## Finding a target density among crystals of space group R3m

We search 11 crystals of space group R3m for one whose density equals 2.6 g/cm³ within 0.1 g/cm³. Each candidate in turn gets a calculation with vdW-DF-cx in SIESTA 5.4.2. Each candidate comes with a known mean atomic mass, as listed below:

| candidate | mean atomic mass (u) |
|---|---|
| SrTiNi2As2 | 67.1 |
| NaScH2F2 | 18.0 |
| KNbO3 | 36.0 |
| Mg2PBr | 39.9 |
| In5AsP4 | 77.3 |
| MgZn4Se2S3 | 54.0 |
| GeTe | 100.1 |
| SrTiNi2P2 | 52.5 |
| Mg2SeS | 39.9 |
| B4SbAs2P | 43.2 |
| MgCdTe2 | 98.0 |

Earlier results for crystals of space group R3m show that those with a higher mean atomic mass mostly have a higher density, and this guides the choice of the next candidate.

1. The search starts with MgZn4Se2S3, whose density comes out as 4.1 g/cm³.
2. A lower mean atomic mass should bring the value down, so we try KNbO3 (36.0 u) and find 4.6 g/cm³.
3. With KNbO3, the result departs from the target despite the rule of thumb, so the mean atomic mass alone does not settle it. A lower mean atomic mass should bring the value down, so we try NaScH2F2 (18.0 u) and find 2.5 g/cm³.

This crystal is therefore the one the search looks for.